Which of 11 crystals with the Heusler structure has an elastic constant C44 of 114.95 GPa, within 3.00 GPa? To find out, I calculated the elastic constant C44 for one candidate at a time. I used LDA in GPAW 26.7.0. Earlier calculations provide the mean nearest-neighbour distance of all candidates. These values are listed below.

\begin{tabular}{lr}
\hline
candidate & mean nearest-neighbour distance (Å) \\
\hline
ScGaAg2 & 2.7780 \\
TiAlCu2 & 2.5543 \\
ScNi2Sn & 2.6410 \\
TiZnCu2 & 2.5253 \\
TiInCu2 & 2.6365 \\
MgZnCu2 & 2.5530 \\
Li2CuBi & 2.7365 \\
ScPt2Sn & 2.8027 \\
TaGaCu2 & 2.5865 \\
ScPd2Sn & 2.7839 \\
TiTaNb2 & 2.7913 \\
\hline
\end{tabular}

We use a trend to guide the search. For crystals with the Heusler structure, earlier results link a larger mean nearest-neighbour distance to a lower elastic constant C44 in most cases.

For the first run, I chose TiInCu2. Its calculated elastic constant C44 is 97.71 GPa. The value lies below the target. A crystal with a smaller mean nearest-neighbour distance is therefore next. This is TaGaCu2, at 2.5865 Å. The result is 58.80 GPa. The result for TaGaCu2 is further from the target than before. The rule of thumb predicted the opposite. So the mean nearest-neighbour distance does not explain everything. The search continues from here. Since the value is too low, the search moves to a smaller mean nearest-neighbour distance. The next candidate is TiZnCu2, with 2.5253 Å. It gives 114.59 GPa. The target of 114.95 GPa is met within the tolerance. The search over crystals took three runs.